On the biaxial strain in the (0001) plane required for a given mean nearest-neighbour distance of Cd2TeSe (R3m)

At which biaxial strain in the (0001) plane does the mean nearest-neighbour distance of Cd2TeSe (R3m) come to 2.728 Å, within 0.002 Å? Calculations with PBE, carried out in CP2K, are used to answer this. The settings for which runs can be made are limited to -2.4, -1.2, 0, +1.2 and +2.4 %. Values between or beyond these cannot be calculated.

At 0 %, the first calculation yields 2.739 Å. It is known that stretching a crystal usually moves its atoms apart. As the value so far is too high, the next setting lies on the side this indicates, and the run at −1.2 % gives 2.729 Å. This result is acceptable within the tolerance, which ends the search.